**Search among crystals of space group P-4m2 for a target band gap**

The aim was to find which of 14 crystals of space group P-4m2 had a band gap of 0.84 eV, within 0.10 eV. The band gap was calculated for one candidate at a time with PW91 in GPAW 26.7.0. The crystal structures had been relaxed with PBEsol before these calculations.

Known values of mean atomic mass for the candidates are listed below.

```
candidate    mean atomic mass (u)
Hf2SiGeS2                    87.0
ScTaO4                       48.3
Mn2Au3Ir3                   159.7
ZnCdSe2                      83.9
AlInP2                       50.9
Ca3Zr3Sn2C2                  65.5
GeSn3O8                      46.4
CdZnS2                       60.5
ZrHfO4                       55.6
Al2Ni2CuRu                   56.0
LaTaO4                       64.0
YTaO4                        55.6
MgCdO2                       42.2
ScNbO4                       33.6
```

For crystals of space group P-4m2, earlier results indicated that the band gap is mostly smaller where the mean atomic mass is higher. This was used to pick candidates.

1. The first calculation, for YTaO4, gave a band gap of 2.39 eV.
2. The result was above the target, and the next candidate was chosen with a higher mean atomic mass. This was Hf2SiGeS2 (87.0 u), which gave 0.00 eV.
3. A linear estimate from the last two results placed the target near a mean atomic mass of 76.0 u. The closest remaining candidate was ZnCdSe2, at 83.9 u, which gave 0.80 eV.

This was the crystal that had been looked for, and the search ended after three runs.